You want to know what biaxial strain in the (0001) plane brings the in-plane stress of GeSn (P3m1) to -1.141 GPa, give or take 0.200 GPa. I find out with GFN1-xTB in tblite. The available runs cover -2.4, -1.2, +1.2 and +2.4 %, with nothing in between.

The first run, at +1.2 %, gives 1.013 GPa. The value so far is too high. Since more stretching needs more tensile stress, I move to -2.4 %, which gives -2.141 GPa. A straight line through the last two results points to about -1.3 %. I run -1.2 %, the closest setting available, and it gives -1.079 GPa. This lies within the tolerance, so I stop the search.

You can find every run from above in this table, kept in the order in which I made them.

| strain (%) | in-plane stress (GPa) |
|---|---|
| 1.2 | 1.013 |
| -2.4 | -2.141 |
| -1.2 | -1.079 |